The task: among 12 crystals of space group Amm2, find one with a transverse speed of sound of 1.819 km/s, give or take 0.090 km/s. Each candidate is calculated separately with SevenNet-l3i5, using SevenNet. Earlier calculations give the mean nearest-neighbour distance for each candidate, as listed here.

| candidate | mean nearest-neighbour distance (Å) |
|---|---|
| MgTiGeO5 | 1.90 |
| BaZr2PbO6 | 2.19 |
| Mg14SiPb | 3.09 |
| IrWO5 | 1.91 |
| ZnCd2HgS4 | 2.47 |
| ZnCdHg2S4 | 2.47 |
| Ti3VMn4B4 | 2.18 |
| MnCoB2 | 1.97 |
| HfTiPb2O6 | 2.05 |
| TaSbO5 | 1.94 |
| ScTaPb2O6 | 2.06 |
| NiPd5Ge3 | 2.48 |

For crystals of space group Amm2, earlier results show the mean nearest-neighbour distance and the transverse speed of sound mostly moving in opposite directions, so a larger mean nearest-neighbour distance suggests a lower transverse speed of sound. That guides our choice.

As a first try we take TaSbO5. The calculated transverse speed of sound is 3.183 km/s. Too high a result points to a larger mean nearest-neighbour distance, and ZnCd2HgS4, at 2.47 Å, is calculated next, yielding 1.782 km/s. This crystal meets the target, and we have found it after two runs.